Setting biaxial strain in the (0001) plane to reach a given strain normal to the plane in AlInP2 (P3m1)

Search over biaxial strain in the (0001) plane for AlInP2 (P3m1). Goal: strain normal to the plane = -0.96 % within 0.10 %. Runs: MACE-MPA-0, MACE. Runs are available only at -1.6, -0.8, +0.8 and +1.6 %.

First run at +0.8 % gives -0.49 %.

+1.6 % was chosen next because a crystal that is stretched in a plane usually gets thinner across it and the value so far is too high. It gives -0.98 %.

The result is close enough to -0.96 %. Search ends.